Question: which biaxial strain in the (0001) plane gives Cr6GaSi (R-3m) a density of 6.79 g/cm³, to within 0.02 g/cm³? Runs with UPET at the PET-OMat-S level settle it. The calculations are limited to -3, -2, -1 and 0 %.

The first run, at -2 %, gives 7.03 g/cm³.

The value so far is too high. Since stretching a crystal usually lowers its density, the next setting is 0 %, which gives 6.80 g/cm³.

This lies close enough to the target of 6.79 g/cm³, and the search is complete after two runs.